The aim was to find the pressure at which GeC (wurtzite) attained a minimum direct gap of 3.970 eV within 0.010 eV. Calculations were performed with HSE06@PBE in GPAW. The crystal structures had been relaxed with PBEsol before these calculations. Only the settings 0, 1.5, 3 and 4.5 GPa were available for the calculations.

A first calculation was performed at 1.5 GPa and yielded 4.028 eV.

The first value was too high. To find the direction of change, a run at 4.5 GPa was added, yielding 4.156 eV.

A linear estimate based on the last two runs gave about 0.1 GPa, and the next calculation was made at the nearest setting, 0 GPa. It gave 3.965 eV.

This value fell within the tolerance, so the search was concluded after three runs.